Let's find which strain along [100] under uniaxial stress brings the maximum zone-centre phonon frequency without LO shift of C (Fmmm) to 1540.29 cm⁻¹, within 2.00 cm⁻¹. The calculations use optB88-vdW in CP2K. The set of possible runs is limited to -1, 0, +1 and +2 %.

So first we try 0 %. That gives 1553.98 cm⁻¹. That's over the target, and a single run doesn't show the direction. So we try +1 %, and that gives 1540.15 cm⁻¹.

That meets the target of 1540.29 cm⁻¹ within the tolerance. The search took two runs in total. Interpolating between the runs, we'd hit exactly 1540.29 cm⁻¹ at about +0.99 %.